### Biaxial strain in its plane required for a target ionisation energy in InClO (single layer)

This memo describes a search for the biaxial strain in its plane at which InClO (single layer) has an ionisation energy of 7.657 eV, within 0.009 eV. Each run is a calculation with PBE in Quantum ESPRESSO. Calculations can be run only at the following settings: -1.2, 0, +1.2 and +2.4 %.

A first run at 0 % gives 7.723 eV. Since the result is too high and the direction is not known from a single run, we try +1.2 %. This gives 7.782 eV. Drawing a straight line through the last two results gives about -1.3 % for the target. The closest setting that can be run is -1.2 %. It gives 7.662 eV. The value falls within the tolerance of the target, which completes the search in three runs.